Search among crystals that contain indium for a given Young's modulus

One candidate at a time, the Young's modulus of 11 crystals that contain indium is calculated with PBEsol in VASP until one lies within 5 GPa of 24 GPa.

Each candidate's mean nearest-neighbour distance, known from earlier calculations, appears in the following table.

| candidate | mean nearest-neighbour distance (Å) |
|---|---|
| In4Sb3As (P-4m2) | 2.763 |
| LuInO3 (R-3c) | 2.067 |
| Ga2In2SeS3 (Pm) | 2.446 |
| In2IBr (Amm2) | 3.084 |
| Y3InP4 (Pm-3m) | 2.800 |
| GaIn5P6 (P3m1) | 2.494 |
| InS (rock salt) | 2.792 |
| AlInB2N4 (R3m) | 1.682 |
| Cr6InSi (Pm-3) | 2.202 |
| Al2InSbP2 (I-4m2) | 2.472 |
| Ta3InC (Pm-3m) | 2.331 |

Among crystals that contain indium, a larger mean nearest-neighbour distance has mostly gone with a lower Young's modulus in earlier results. The choice of candidates follows this trend.

For InS, the first candidate, the Young's modulus comes out as 41 GPa.

The value lies above the target, so the search turns to a larger mean nearest-neighbour distance and takes Y3InP4, at 2.800 Å. This gives 123 GPa.

This does not follow the rule of thumb: Y3InP4 lies further from the target than before, so more than the mean nearest-neighbour distance is involved. The search continues. With the result too high, In2IBr is chosen for its larger mean nearest-neighbour distance of 3.084 Å. It yields 25 GPa.

This crystal is the one the search was looking for, found after three runs.